## Determination of the strain along [100] under uniaxial stress at which CdH2O2 (Cm) attains a target volume per atom

It was to be determined at which strain along [100] under uniaxial stress the volume per atom of CdH2O2 (Cm) comes to 9.81 Å³ within 0.01 Å³. Calculations were performed with UPET 0.3.1 at the PET-OMAD-S level. Only the settings -2, -1, 0, +1 and +2 % can be used for the runs.

Initially, 0 % was used, and 9.79 Å³ was obtained. So far the result is too low. It is known that stretching a crystal usually gives it more volume. Accordingly, +1 % is chosen as the next setting, and 9.81 Å³ is obtained. The target of 9.81 Å³ is thus met within the tolerance, and the search is ended after two runs.